**Searching crystals of three elements for a target longitudinal speed of sound**

Calculations with SevenNet at the SevenNet-0 level are applied to 12 crystals of three elements, one at a time, to find a crystal whose longitudinal speed of sound is 5.586 km/s within 0.100 km/s. Earlier calculations provide the volume per atom for every candidate, as summarised below.

```
candidate	structure	volume per atom (Å³)
Zr3Nb2N5	R-3m	11.80
Zn3BeS4	P3m1	18.86
Fe2Ni5Rh	Pmmm	11.51
Zr3NiSi4	Pm	16.94
ZrNbO4	P-4m2	11.41
Zr3Cu4Pb2	P-62m	18.53
Al3Sb2As	P3m1	27.83
TaNb5C6	P-62m	11.38
LaSbO4	Cmc2_1	14.06
HfNbCl6	Fm-3m	30.22
NaBiO2	R-3m	15.57
AlIn3P4	P-43m	24.91
```

Earlier results for crystals of three elements show that those with a larger volume per atom mostly have a lower longitudinal speed of sound, and this trend guided the choice of candidates.

Calculated first, Al3Sb2As has a longitudinal speed of sound of 4.513 km/s. The value lies below the target, which points to a candidate whose volume per atom is smaller. For Zn3BeS4, with 18.86 Å³, the result is 5.604 km/s. This crystal is therefore the one that was sought, and the search ended there.